TPSS calculations with VASP locate the biaxial strain in the (001) plane giving Pb2SeS (P4/mmm) a strain normal to the plane of 0.333 % (tolerance 0.030 %). The accessible settings are restricted to -1.5, -0.75, +0.75 and +1.5 %.

A first calculation at +0.75 % yields -0.166 %. With the value too low, the next step follows from physics: a crystal that is stretched in a plane usually gets thinner across it. Hence -0.75 %, giving 0.166 %. From a straight line through the last two points, the target lies near -1.50 %. The run at -1.5 %, closest to it, yields 0.334 %. This meets the target of 0.333 % within tolerance, ending the search after three runs.